Setting the density of VMnN2 (R-3m) by strain along [11-20] under uniaxial stress

The aim is to find the strain along [11-20] under uniaxial stress at which VMnN2 (R-3m) has a density of 6.46 g/cm³ to within 0.01 g/cm³, using PBE in VASP. We can carry out calculations at -3, -2, -1 and 0 %, and at no other settings.

The run at 0 % comes out at 6.37 g/cm³.

Stretching a crystal usually lowers its density, as is well established. With the value too low, the search moves to -1 % and obtains 6.40 g/cm³.

From the last two runs, a linear estimate gives roughly -3.0 %. The run at -3 %, the closest available, yields 6.46 g/cm³.

This is close enough to 6.46 g/cm³, and the search ends after three runs.